For MgZn3Se2S2 (P3m1), the mean nearest-neighbour distance depends on pressure. Which value gives 2.3601 Å, within 0.0040 Å? PET-OMat-S calculations in UPET 0.3.1 decide. The choice of settings is fixed. Calculations can be done at 0, 2, 4 and 8 GPa, and at no other values.

Run one is at 0 GPa. It yields 2.4051 Å. Here the result is too high. It is known that pressure usually brings the atoms closer together. Following this, we try 2 GPa. It yields 2.3807 Å. Next comes a linear estimate. The last two runs point to about 3.7 GPa. At 4 GPa, the closest setting, the result is 2.3594 Å. That is close enough to 2.3601 Å. The search stops after three runs.